Which of 9 lanthanum-doped crystals has a change in volume per atom of −0.9 %, within 0.2 %? We calculate the change in volume per atom one candidate at a time with PBE in GPAW. Values of the distance to the site's neighbours from earlier calculations are available for all candidates and appear in the table that follows.

| candidate | crystal structure | defect | mean distance to neighbours (Å) |
|---|---|---|---|
| SrGe2 | CdI2 type | La-doped, cell of 27 atoms | 3.163 |
| CaF2 | fluorite | La-doped, cell of 24 atoms | 2.501 |
| MgZnO2 | P3m1 | La-doped, −1% biaxial strain in the (0001) plane, cell of 36 atoms | 2.268 |
| BaCuRuAs2 | I-4m2 | La-doped, cell of 25 atoms | 3.362 |
| Ca2Ge | I4/mmm | La-doped, +1.5% biaxial strain in the (001) plane, cell of 24 atoms | 3.125 |
| SrC2 | I4/mmm | La-doped, cell of 24 atoms | 2.854 |
| BaTi2As2O | P4/mmm | La-doped, cell of 24 atoms | 3.808 |
| Ba3SrS4 | Pm-3m | La-doped, cell of 32 atoms | 3.029 |
| SrAlGaTe4 | I222 | La-doped, cell of 28 atoms | 3.418 |

For lanthanum-doped crystals, earlier results indicate that the change in volume per atom is mostly smaller where the distance to the site's neighbours is larger, and the search made use of this.

We begin with La-doped Ca2Ge, which gives 0.1 %. With the result too high, the search moves to La-doped SrAlGaTe4, whose distance to the site's neighbours of 3.418 Å is larger, and obtains −1.8 %. A linear estimate from the last two results places the target near a distance to the site's neighbours of 3.279 Å, so we take La-doped BaCuRuAs2, the closest remaining candidate at 3.362 Å, which yields −2.7 %. With La-doped BaCuRuAs2, the result moves away from the target despite the rule of thumb, so the distance to the site's neighbours is not the only factor. The search goes on. With the result too low, the search moves to La-doped SrGe2, whose distance to the site's neighbours of 3.163 Å is smaller, and obtains −1.0 %. This is the crystal that was sought, and the search ends here.